The target is an electronic permittivity of 8.05, within 0.20, and the candidates are 13 crystals that contain sulfur. Calculations with PBE+D3(BJ) in VASP are run for one candidate after another.

The following table gives the band gap of the candidates, as obtained in earlier calculations.

```
candidate          band gap (eV)
Al4SeS3 (P3m1)              1.29
SiSeS (Ima2)                2.00
Sb2S2IBr (Pmn2_1)           1.70
SnS2 (CdI2 type)            1.23
SnS2 (P6_3mc)               1.08
Pd3P2S8 (P-3m1)             1.39
SiS2 (P4_2/nmc)             1.54
AlPS4 (I222)                2.28
SiS2 (CdI2 type)            1.33
BiSCl (Pnma)                1.80
ZrS2 (CdI2 type)            0.65
WS2 (R3m)                   0.92
AlPS4 (P222)                2.51
```

The choice of candidates is guided by earlier results for crystals that contain sulfur: there, a larger band gap mostly comes with a lower electronic permittivity.

1. For the first candidate, AlPS4 (I222), the calculation gives 4.43.
2. The last result falls short of the target, so Pd3P2S8 is calculated next, with a smaller band gap of 1.39 eV. It gives 7.24.
3. By a straight line through the two latest results, the target lies near a band gap of 1.13 eV. So next is SnS2 (P6_3mc), at 1.08 eV: 7.89.

That meets the target of 8.05 within the tolerance, and the search stops after three runs.